Tuning the minimum direct gap of Mg2ZnO3 (C2/m) by adjusting the biaxial strain in the (001) plane

The question here is at which biaxial strain in the (001) plane the minimum direct gap of Mg2ZnO3 (C2/m) reaches 2.90 eV, within 0.01 eV. We answer it with PBEsol calculations in SIESTA 5.4.2. The geometries were taken from an earlier relaxation with PBE. The available settings for this search are -1.5, -0.75, 0, +0.75 and +1.5 %, so the answer has to be taken from these alone.

A first calculation at 0 % gives a value of 3.06 eV.

This is too high, and a single run does not show which way to go. A second run at −0.75 % gives 3.13 eV.

Based on a linear estimate through the last two runs, the target should lie at about +1.71 %. At +1.5 %, the nearest available setting, the result is 2.90 eV.

Since this matches the target of 2.90 eV within the tolerance, no further runs are needed.